I want to find which of the 11 crystals that contain niobium reaches a formation energy of −2.721 eV/atom, within 0.090 eV/atom. To answer this I calculate one candidate at a time with PBEsol in VASP 6.6.1. The candidates and their mean nearest-neighbour distances, taken from earlier calculations, are listed below.

```json
[
  {"candidate": "NbP2", "structure": "I4/mmm", "mean nearest-neighbour distance (Å)": 2.648},
  {"candidate": "Nb4AsP3", "structure": "Pmm2", "mean nearest-neighbour distance (Å)": 2.528},
  {"candidate": "NbIr3", "structure": "Cu3Au type", "mean nearest-neighbour distance (Å)": 2.745},
  {"candidate": "TaNbV2O10", "structure": "P4", "mean nearest-neighbour distance (Å)": 1.738},
  {"candidate": "Nb3Al5", "structure": "Pmmm", "mean nearest-neighbour distance (Å)": 2.747},
  {"candidate": "Ta3NbO8", "structure": "C2/m", "mean nearest-neighbour distance (Å)": 2.010},
  {"candidate": "ZrNb2Pb3O9", "structure": "Cm", "mean nearest-neighbour distance (Å)": 2.131},
  {"candidate": "Nb2O5", "structure": "Cmmm", "mean nearest-neighbour distance (Å)": 1.929},
  {"candidate": "Ti3NbSi2Ge2", "structure": "Pmmm", "mean nearest-neighbour distance (Å)": 2.596},
  {"candidate": "Nb3AlPtW3", "structure": "R3", "mean nearest-neighbour distance (Å)": 2.585},
  {"candidate": "Nb2VCN2", "structure": "P-6m2", "mean nearest-neighbour distance (Å)": 2.150}
]
```

Among crystals that contain niobium, a larger mean nearest-neighbour distance has mostly gone with a higher formation energy in earlier results, so I chose the next candidate on that basis.

1. The first calculation, for ZrNb2Pb3O9, gives a formation energy of −2.245 eV/atom.
2. The value lies above the target, which points to a smaller mean nearest-neighbour distance. The next candidate is Nb2O5, with 1.929 Å, and it yields −2.745 eV/atom.

This is the crystal I was looking for, so the search ends here.